The maximum gap near the Fermi level was to come to 0.794 eV, within 0.030 eV, for one of 9 point defects in crystals that contain tellurium. The candidates were calculated singly with r2SCAN in GPAW. The candidates, with their distance to the site's neighbours from earlier calculations, were as follows.

| candidate | crystal structure | defect | mean distance to neighbours (Å) |
|---|---|---|---|
| Cd3Te2Se | P31m | 25% As | 2.59 |
| CdTe | zinc blende | 25% Si | 2.59 |
| CdPbTeSe | R3m | 25% Cl | 3.10 |
| Zn2TeSe | P3m1 | 5.56% Al | 2.56 |
| Pb3TeS2 | P-3m1 | Se-doped, cell of 24 atoms | 3.12 |
| Pt4TeSe3S4 | – | 25% Ga, sheet | 2.55 |
| Ga2Te5 | I4/m | Ge-doped, cell of 28 atoms | 2.74 |
| GeTe | R3m | V-doped, cell of 32 atoms | 2.93 |
| GeSnTeS | R3m | 14.3% P | 2.80 |

For point defects in crystals that contain tellurium, a larger distance to the site's neighbours had mostly gone with a smaller maximum gap near the Fermi level in earlier results, and this was used to decide which candidate to try.

1. The calculation for Ge-doped Ga2Te5, taken first, gave 0.638 eV.
2. This was too low, so a crystal with a smaller distance to the site's neighbours came next: Cd3Te2Se with 25% As, whose distance to the site's neighbours was 2.59 Å. It gave 0.796 eV.

This was the crystal that was sought, and the search stopped after two runs.